Searching crystals of space group I-42d that contain nitrogen for a target shear modulus

Among 11 crystals of space group I-42d that contain nitrogen, we look for one with a shear modulus of 60.89 GPa ± 3.00 GPa. Candidates are calculated one by one with PET-MAD-S 1.6 in UPET 0.3.1.

The table lists the formation energy of each candidate, taken from earlier calculations.

| candidate | formation energy (eV/atom) |
|---|---|
| CuBiN2 | 0.8278 |
| TiSn2N4 | −0.3775 |
| ScInN2 | −0.9849 |
| Hf2GeN4 | −1.2627 |
| CuSbN2 | 0.4959 |
| Zr2SiN4 | −1.5791 |
| Hf2SiN4 | −1.6346 |
| Ge2SnN4 | −0.0035 |
| AgPN2 | −0.2023 |
| NaSbN2 | 0.0552 |
| CuAsN2 | 0.3664 |

Among crystals of space group I-42d that contain nitrogen, a higher formation energy has mostly gone with a lower shear modulus in earlier results, and the search uses this.

We begin with AgPN2. Its shear modulus comes out as 78.35 GPa. Since the value exceeds the target, we pick CuAsN2, with a higher formation energy of 0.3664 eV/atom. Its result is 76.07 GPa. To bring the value down, the next choice has a higher formation energy: CuBiN2, with 0.8278 eV/atom, giving 26.49 GPa. Drawing a straight line through the last two points gives a formation energy of about 0.5077 eV/atom for the target. CuSbN2, with 0.4959 eV/atom, is the nearest remaining candidate and gives 43.70 GPa. The search ends without a match. Based on the results so far and the rule guiding the search, the wanted crystal should have a formation energy between 0.3664 eV/atom and 0.4959 eV/atom, but none of the untried candidates falls in that range. The closest result was that of CuAsN2, at 76.07 GPa.